We look for the biaxial strain in the (0001) plane that gives Hf3N2 (R-3m) an in-plane stress of 3.0 GPa, within 0.7 GPa, using SevenNet-l3i5 calculations in SevenNet. Runs can only be set up at the following settings: -2, -1, +1 and +2 %.

We start at -1 % and obtain -3.6 GPa.

So far the result is too low, and it is known that more stretching needs more tensile stress. The search therefore continues with +1 % and obtains 3.5 GPa.

The target of 3.0 GPa is now met within the tolerance, and the search is complete.